## Finding a crystal with a chosen minimum direct gap among crystals of space group P-4m2

One at a time, candidates from 11 crystals of space group P-4m2 are calculated with PBEsol in ABINIT, until one shows a minimum direct gap of 2.326 eV within 0.080 eV.

The following values of volume per atom come from earlier calculations on the candidates.

```
candidate    volume per atom (Å³)
NbInO4                       11.2
Zr3GeO8                      10.9
ScNbO4                       10.4
CdZnS2                       21.8
ZrSiO4                       10.0
Cs2Pb2I3Cl3                  42.6
Cs2Sn2I3Cl3                  40.3
GaAl3N4                      10.8
Cs2Ge2I3Cl3                  34.7
AlBAs2                       18.0
Zr3SiO8                      10.6
```

In earlier results for crystals of space group P-4m2, volume per atom and minimum direct gap have mostly moved in opposite directions, a larger volume per atom going with a smaller minimum direct gap. This helps decide which candidate to try. First, Cs2Ge2I3Cl3 is calculated. Its minimum direct gap is 0.337 eV. Too low, so ZrSiO4 is tried next, with a smaller volume per atom of 10.0 Å³. Its result is 2.298 eV. This is the crystal the search was looking for, found after two runs.